For BaTiO3 (P4mm), the aim is to find the pressure at which the minimum direct gap comes to 2.082 eV, within 0.010 eV, using PBEsol calculations in VASP 6.6.1. Only the settings 0, 2, 4 and 8 GPa were available for the runs.

With 0 GPa as the first setting, the result is 2.196 eV. A value that is too high at an end of the range leaves just one direction to go. So the search moves to 4 GPa. This run gives 2.083 eV. This is within the tolerance, so the search ends here.